The goal is a lattice parameter b of 5.4161 Å for Ni3Sn4 (C2/m), give or take 0.0200 Å. The question is what share of Ni replaced by Pd gets there. We use PBEsol calculations in the unnamed plane-wave code to find out. Runs were possible at a fixed set of settings only. These were 0, 33.3, 66.7, 83.3 and 100 %.

A first calculation at 66.7 % gives 5.3798 Å. That is too low. One run does not show which way to go, so we try 83.3 %. It gives 5.4245 Å. The target is reached, and the search ends after two runs. Exactly 5.4161 Å would lie near 80.2 %, if we interpolate between the runs.